# Al2AsP (R3m): thickness of a film with (11-20) faces required for a given electron affinity

This search determined the thickness of a film with (11-20) faces at which the electron affinity of Al2AsP (R3m) equalled 5.19 eV within 0.03 eV, using PBEsol in GPAW. Only the settings 5.9, 9.9, 13.8 and 17.8 Å were open to calculation.

The search began at 13.8 Å, where the calculation gave 4.68 eV. With the result too low and no direction yet known, the next run was placed at 9.9 Å. It gave 4.73 eV. The direction was right but the step too short, and a run further on, at 5.9 Å, followed, giving 5.20 eV. With this value inside the tolerance, the search was complete after three runs.